The minimum optical phonon frequency was to come to 33.25 cm⁻¹, within 4.00 cm⁻¹, for one of 11 crystals of three elements. The candidates were calculated singly with PBEsol in GPAW 26.7.0.

The candidates, with their bulk modulus from earlier calculations, were as follows.

| candidate | bulk modulus (GPa) |
|---|---|
| MgHgS2 (P6_3mc) | 58.53 |
| HfTa3C4 (Pmmm) | 321.54 |
| InCuSe2 (P3m1) | 61.23 |
| Na2MgSe2 (Ibam) | 26.34 |
| RbBiTe2 (R-3m) | 27.66 |
| Al2SbAs (Pmn2_1) | 62.00 |
| NbCoPb (half-Heusler) | 161.23 |
| Li2CdPt (F-43m) | 75.31 |
| Sc5InN6 (P4/mmm) | 207.87 |
| MgHgS2 (P3m1) | 58.47 |
| GaInSb2 (P-4m2) | 48.03 |

For crystals of three elements, a higher bulk modulus had mostly gone with a higher minimum optical phonon frequency in earlier results, and this was used to decide which candidate to try.

The calculation for MgHgS2 (P6_3mc), taken first, gave 22.78 cm⁻¹. The value was below the target. A higher bulk modulus was needed, and Al2SbAs, at 62.00 GPa, gave 58.07 cm⁻¹. This was too high, so a crystal with a lower bulk modulus came next: InCuSe2, whose bulk modulus was 61.23 GPa. It gave 31.52 cm⁻¹. This one fell within the tolerance and was taken as the result of the search for 33.25 cm⁻¹.